**Matching a required density within a set of crystals that contain copper**

Calculations with PBEsol in Quantum ESPRESSO 7.5 are used to find, among 14 crystals that contain copper, one whose density equals 14.65 g/cm³ within 0.40 g/cm³. One candidate is calculated at a time.

The mean atomic mass of each candidate is already known and is listed below.

```
candidate,mean atomic mass (u)
KYCu2O4 (Amm2),40
Ta2CoCu (P4/mmm),121
In3CuAs2Se2 (P-4m2),89
Cu3NF3 (Pm-3m),37
NaCuO2 (Cmc2_1),30
Al2Cu (CdI2 type),39
Sr3Fe2CuO6 (P4/mmm),45
Cu2PtIr (R3m),129
ScAlCdCu (F-43m),62
AlCuPt2 (I-4m2),120
KCuTe (P6_3/mmc),77
TlCu4S3 (P4/mmm),69
HfCuF6 (P-1),45
In2Cu (Cmmm),98
```

The choice of candidate is guided by earlier results for crystals that contain copper: where the mean atomic mass is higher, the density is mostly higher as well.

The first candidate is ScAlCdCu, with a density of 6.15 g/cm³. This result is too low. A crystal with a higher mean atomic mass is therefore next. This is Cu2PtIr, with a mean atomic mass of 129 u. It gives 16.24 g/cm³. On a straight line through the last two points, the target corresponds to a mean atomic mass of approximately 118 u. The nearest remaining crystal, AlCuPt2 (120 u), gives 14.43 g/cm³. With this result the target of 14.65 g/cm³ is met within the tolerance, and this crystal is therefore the answer.